This brief seeks the pressure that brings the volume per atom of FeNi (P4/mmm) to 11.28 Å³ within 0.02 Å³, using MACE-MPA-0 in MACE. No settings other than 0, 1.5, 3 and 6 GPa are available for calculation.

The search starts at 0 GPa, which gives 11.38 Å³. Current value: too high. As pressure lowers the volume per atom, the search turns to 3 GPa, which returns 11.20 Å³. Drawing a straight line through the last two results gives about 1.7 GPa, so the next run is at 1.5 GPa, the nearest setting. It gives 11.29 Å³. That is close enough to 11.28 Å³, and the search finishes here.

The complete set of runs, listed in the order performed, is as follows.

| pressure (GPa) | volume per atom (Å³) |
|---|---|
| 0 | 11.38 |
| 3 | 11.20 |
| 1.5 | 11.29 |